The search for a specified band gap among crystals that contain tin

Among 10 crystals that contain tin, we seek one with a band gap of 1.41 eV (within 0.06 eV). Candidates are calculated singly, with LDA in VASP, until one meets this.

Each candidate's volume per atom, known from earlier work of this kind, is given in the table that follows.

| candidate | structure | volume per atom (Å³) |
|---|---|---|
| Mg2Sn | P-62m | 22.30 |
| SnH5CI2BrN2 | Pm | 18.49 |
| SnPbO3 | P4mm | 13.40 |
| Ba2TiSnO6 | Fm-3m | 13.04 |
| PtSn4 | Ccce | 22.97 |
| SiGe5Sn2 | Fmm2 | 24.88 |
| GeSnN2 | Ima2 | 13.46 |
| SiGeSn2Te8 | P-42m | 30.70 |
| ZrVSnC | P3m1 | 18.42 |
| HfSnC2 | P-4m2 | 15.57 |

The choice is guided by earlier results for crystals that contain tin, in which those with a larger volume per atom mostly have a smaller band gap.

The search begins with PtSn4, for which the calculation gives 0.00 eV.

The result is below the target. We therefore move to a smaller volume per atom and take HfSnC2 (15.57 Å³), which gives 0.46 eV.

That is too low, so the next candidate is a crystal with a smaller volume per atom: Ba2TiSnO6, whose volume per atom is 13.04 Å³. It gives 3.08 eV.

From the last two results, a straight line suggests a volume per atom of about 14.65 Å³. The remaining candidate closest to this is GeSnN2 (13.46 Å³), giving 0.62 eV.

As the result lies below the target, the next choice is SnPbO3, with a smaller volume per atom of 13.40 Å³. It gives 1.44 eV.

The result fits the target, so this is the crystal in question. In all, five runs were made.